**Searching crystals that contain lanthanum for a given density of states near the Fermi level**

Which of these 8 crystals that contain lanthanum has a density of states near the Fermi level of 0.501 states/eV per atom, within 0.020 states/eV per atom? The density of states near the Fermi level is calculated with r2SCAN+rVV10 in VASP 6.6.1, one candidate at a time.

The table below lists the mean nearest-neighbour distance of each candidate, taken from earlier calculations.

```
candidate                   mean nearest-neighbour distance (Å)
LaFeTe3 (cubic perovskite)                               2.8303
LaAg (CsCl type)                                         3.2859
LaRh2Ge2 (I4/mmm)                                        2.6187
LaIn (CsCl type)                                         3.4113
La2MgBiO6 (R-3)                                          2.1422
LaRu2As2 (I4/mmm)                                        2.5996
La3AlC (Pm-3m)                                           2.8158
LaAuO3 (cubic perovskite)                                2.2298
```

Earlier results for crystals that contain lanthanum show that those with a larger mean nearest-neighbour distance mostly have a higher density of states near the Fermi level, which helps guide the choice.

Starting with La2MgBiO6, the calculation gives 0.431 states/eV per atom.

Since the result is below the target, a crystal with a larger mean nearest-neighbour distance comes next. LaAuO3, at 2.2298 Å, gives 0.146 states/eV per atom.

This does not follow the rule of thumb: LaAuO3 moves away from the target. Other factors besides the mean nearest-neighbour distance play a part, so more candidates are tried. To bring the value up, a crystal with a larger mean nearest-neighbour distance is needed. La3AlC, with a mean nearest-neighbour distance of 2.8158 Å, gives 0.614 states/eV per atom.

The last two results, joined by a straight line, suggest a mean nearest-neighbour distance of about 2.6743 Å. Next is therefore LaRh2Ge2, at 2.6187 Å, the nearest remaining candidate, giving 0.492 states/eV per atom.

This crystal is within the tolerance, and the search is complete.